We searched 11 crystals that contain silver for a crystal whose density equals 10.7 g/cm³ to within 0.2 g/cm³, calculating one candidate at a time with LDA in SIESTA 5.4.2. The search was guided by the known mean atomic mass of each candidate, given in the table below.

```
candidate              mean atomic mass (u)
Nb3Ag (Fm-3m)                          96.6
CoAg4 (I4/m)                           98.1
AgMoP2Se6 (C2)                         74.0
Al3Ag (I4/mmm)                         47.2
AgSiB (P6_3/mmc)                       48.9
Ag5Bi3Sb4 (Pmm2)                      137.8
CuAg4AuSn2 (Amm2)                     116.2
Li3Ag3I5Br (P3m1)                      88.2
TaAgO3 (R-3c)                          67.4
AlAgGe (half-Heusler)                  69.2
Al2CoAg (P4/mmm)                       55.2
```

Earlier results for crystals that contain silver showed that those with a higher mean atomic mass mostly had a higher density. This guided the choice of candidates.

1. Starting with AlAgGe, we obtained 6.1 g/cm³.
2. Since the value fell short of the target, the next candidate had a higher mean atomic mass. This was CuAg4AuSn2 (116.2 u), which gave 11.2 g/cm³.
3. As the last result was too high, the search moved to a lower mean atomic mass and took CoAg4 (98.1 u), giving 10.8 g/cm³.

With this result, the crystal that was looked for had been found.